Finding a target minimum direct gap among films with (110) faces

Among 12 films with (110) faces, we want one whose minimum direct gap is 2.536 eV, within 0.100 eV. The minimum direct gap comes from PBEsol calculations in the unnamed code, one crystal at a time.

Earlier calculations provide one more number per candidate, the mean nearest-neighbour distance. See the table.

\begin{tabular}{lrrr}
\hline
candidate & crystal structure & film & mean nearest-neighbour distance (Å) \\
\hline
Mg2V2O7(110) & C2/m & 10.1 Å & 1.77 \\
BaTiS4(110) & C2/c & 12.7 Å & 2.31 \\
SnO2(110) & Pbcn & 3.7 Å & 1.98 \\
YTaO4(110) & C2/c & 9.5 Å & 1.96 \\
GaP(110) & zinc blende & 5.8 Å & 2.34 \\
Hg5Te3Se2(110) & – & 12 Å, Se at the surface & 2.71 \\
Pb2SeS(110) & P2/m & 11.0 Å & 2.79 \\
SrCaTe2(110) & P4/mmm & 12.9 Å & 3.17 \\
AgCl(110) & rock salt & 9.6 Å & 2.66 \\
Y2Si2O7(110) & C2/m & 5.4 Å & 1.73 \\
Mg3Zn2O5(110) & I4/mmm & 8.5 Å & 2.10 \\
MgHgTe2(110) & I-42d & 9.1 Å & 2.75 \\
\hline
\end{tabular}

We use a trend from earlier results. In films with (110) faces, a larger mean nearest-neighbour distance usually comes with a smaller minimum direct gap.

1. The search begins with Pb2SeS(110), which gives 0.650 eV.
2. This falls short. We try Mg3Zn2O5(110), with a smaller mean nearest-neighbour distance of 2.10 Å. It gives 2.543 eV.

This matches the target of 2.536 eV. The search ends here.